We search for the biaxial strain in the (0001) plane at which the density of Ti3Nb3Al2C4 (P-3m1) equals 5.47 g/cm³ within 0.01 g/cm³, using r2SCAN in GPAW 26.7.0. Runs can only be done at -1, 0, +1 and +2 %. Nothing in between is available.

The search begins at 0 %, with a result of 5.55 g/cm³. So far the result is too high. It is known that stretching a crystal usually lowers its density. This points to +1 % as the next setting, and it gives 5.47 g/cm³. This lies within the tolerance, and the search ends.